Using HSE06@PBE in GPAW, we look for the shear strain between [110] and [001] at which the minimum direct gap of In2CdSe4 (P-42m) comes to 1.657 eV, with a tolerance of 0.010 eV. We first relax all structures with PBEsol and then carry out the calculations on them. Only the settings 0, +2.25, +4.5 and +6.75 % are open to us for calculations.

The search starts at 0 %, where the result is 1.701 eV. I start at one end of the range, and the result is too high. This leaves settings on one side only. With +2.25 %, the value becomes 1.653 eV. This meets the target of 1.657 eV within the tolerance, and the search finishes after two runs.